# Finding the strain along [0001] under uniaxial stress that gives Co3Pd (P-3m1) a chosen transverse strain

The aim is to find the strain along [0001] under uniaxial stress that brings the transverse strain of Co3Pd (P-3m1) to -0.8 %, to within 0.1 %. Calculations use MEAM in LAMMPS. We can run at -3, -1.5, +1.5 and +3 % only.

At -1.5 %, the first result is 0.5 %. The value so far is too high. Since a crystal that is stretched in one direction usually shrinks across it, the next run uses +1.5 %, which gives -0.4 %. Drawing a straight line through the last two points puts the target near +2.8 %. We run the closest available setting, +3 %, and get -0.8 %. This lies within the tolerance of the target, so the search ends after three runs.